Finding the biaxial strain in the (001) plane that gives BeS2 (Cccm) a chosen effective electron mass

The task is to find the biaxial strain in the (001) plane at which BeS2 (Cccm) has an effective electron mass of 0.324 mₑ. A result within 0.005 mₑ counts. We use PBE+D3 in GPAW. The crystal structures were relaxed beforehand, with PBEsol. Our choice is limited to 0, +1.5, +3 and +4.5 %. Any other setting is outside what we can compute.

Our starting point is 0 %. There the value is 0.278 mₑ. The first run sat at the edge of the available settings. Its result was too low, so every remaining candidate lies on one side. We try +1.5 % and get 0.295 mₑ. A linear estimate from the last two runs puts the target near +4.1 %. We take the closest setting we have, +4.5 %. The result is 0.381 mₑ. Fit a straight line to the last two points. The target falls at roughly +2.5 %. So we run at +3 %, the nearest setting. We get 0.325 mₑ. That is within the tolerance, so the search ends.